Out of 11 crystals of space group P-3m1 that contain fluorine, which one comes to a band gap of 6.1 eV, within 0.2 eV? We check the candidates one after another with PBEsol in Quantum ESPRESSO 7.5. Earlier calculations already give the formation energy of each candidate, as listed below.

```
candidate  formation energy (eV/atom)
Cs2PtF6                       −2.1929
Ba2SrF6                       −3.9019
K2PtF6                        −2.1609
Cs2HfF6                       −3.4851
Ag2PtF6                       −1.1561
MgCd2F6                       −2.5631
ZnCd2F6                       −2.1573
Li2MnF6                       −2.6587
Na2PtF6                       −2.0191
Al2GaF9                       −3.2365
Rb2PtF6                       −2.1712
```

Earlier results for crystals of space group P-3m1 that contain fluorine offer a useful guide: those with a higher formation energy mostly have a smaller band gap.

1. We start with Cs2HfF6, which comes out at 7.4 eV.
2. That is too high, so the next pick has a higher formation energy: Li2MnF6, at −2.6587 eV/atom. It gives 2.2 eV.
3. A linear estimate from the last two results points to a formation energy near −3.2785 eV/atom. Of those still untested, Al2GaF9 is closest at −3.2365 eV/atom, and it comes out at 6.2 eV.

With this result, the search is over: this is the crystal we wanted, found after three runs.